We ask at which biaxial strain in the (001) plane the minimum direct gap of La3NbO7 (Cmcm) reaches 3.47 eV within 0.01 eV, and answer this with r2SCAN calculations in VASP 6.6.1. We compute this quantity only at -3.6, -2.4, -1.2 and 0 %.

We start at −2.4 % and obtain 3.32 eV. This is too low, and a single run does not show which way to go, so we add a second run at −1.2 %, which gives 3.41 eV. The straight line through the two most recent points crosses the target at roughly −0.4 %. Running at 0 %, as close as the settings allow, gives 3.47 eV. The run at 0 % gives 3.47 eV and meets the target of 3.47 eV, after three runs in total.